### Finding a crystal with a given volume per atom among crystals that contain zirconium

The target is a volume per atom of 16.1 Å³, with a tolerance of 0.3 Å³, and the candidates are 13 crystals that contain zirconium. Their volume per atom is calculated one by one with PBEsol in VASP 6.6.1.

The following table gives the mean atomic mass of each candidate, which is known beforehand.

| candidate | structure | mean atomic mass (u) |
|---|---|---|
| ZrHf2SiO8 | C222 | 50.4 |
| ZrTiFe2Pb2Bi2O12 | C2 | 63.8 |
| Zr2HfAlN4 | I-4m2 | 55.5 |
| Sr2ZrTiO6 | P4/mbm | 41.0 |
| ZrTi2CN2 | P3m1 | 37.8 |
| MgZrInC | P-6m2 | 60.6 |
| ZrHf2N4 | R3m | 72.0 |
| Sc2ZrAs2SeS | Pmm2 | 63.1 |
| Zr2SiGeO8 | Cmm2 | 34.3 |
| Zr4P3N | Pm-3m | 59.0 |
| Zr2CuAuSi4 | P-4m2 | 69.4 |
| Zr3PbO8 | Cmmm | 50.7 |
| ZrHf2TiN4 | Cm | 69.0 |

Among crystals that contain zirconium, earlier results show that those with a higher mean atomic mass mostly also have a larger volume per atom. This trend guided the choice of candidates.

As a starting point, ZrTiFe2Pb2Bi2O12 is calculated, giving a volume per atom of 13.6 Å³.

This is too low, so a crystal with a higher mean atomic mass is tried next: Zr2CuAuSi4, whose mean atomic mass is 69.4 u. It gives 15.9 Å³.

The result agrees with the target of 16.1 Å³ within the tolerance, and the search among the crystals ends here.